For Zn2As3I (C2/c), we want the strain along [010] under uniaxial stress that gives a volume per atom of 23.881 Å³ within 0.020 Å³. Calculations with PBE+D3 in CP2K settle this. We can run the calculations at -1.5, -0.75, 0, +0.75 and +1.5 %, and at no other settings.

At −0.75 %, the first result is 23.652 Å³. Because stretching a crystal usually gives it more volume, a value that is too low calls for +0.75 % next. This run gives 23.836 Å³. Still short of the target, so we move on to +1.5 %, which gives 23.912 Å³. There is no setting that works here. The target of 23.881 Å³ falls between the results for +0.75 % and +1.5 %, two neighbouring settings, and both miss it by more than the tolerance. +1.5 % is nearer, at 23.912 Å³. A straight-line estimate gives about +1.19 %.